At which pressure does the band gap of KNbCu2Se4 (Ama2) reach 1.40 eV, within 0.01 eV? This is answered here by calculations with PW91 in VASP. Before these calculations, the structures had been relaxed with another method, PBE. The data set covers the settings 0, 1, 2 and 4 GPa and no others.

The first run, at 0 GPa, gives 1.44 eV.
The search began at one boundary of the settings, where the value proved too high. Moving to the only side left, it tries 1 GPa and finds 1.41 eV.
This is within the tolerance, so the search ends here.